# Finding the share of Ga replaced by Al that gives GaSb (zinc blende) a target maximum zone-centre vibration frequency

This workflow searches for the share of Ga replaced by Al that brings the maximum zone-centre vibration frequency of GaSb (zinc blende) to 298.9 cm⁻¹ (tolerance 1.0 cm⁻¹). Each run is a PBE calculation in VASP. Runs are possible at 25, 50, 75 and 100 % and at no other setting.

At 75 %, the initial run yields 319.2 cm⁻¹.
The value is above the target. With only one point, the direction is not yet known, so the next run is at 100 %, giving 328.4 cm⁻¹.
The last two runs, joined by a straight line, point to about 20 %. Running at the nearest available setting, 25 %, gives 299.1 cm⁻¹.
That is within the tolerance of the target value, and no further runs are needed.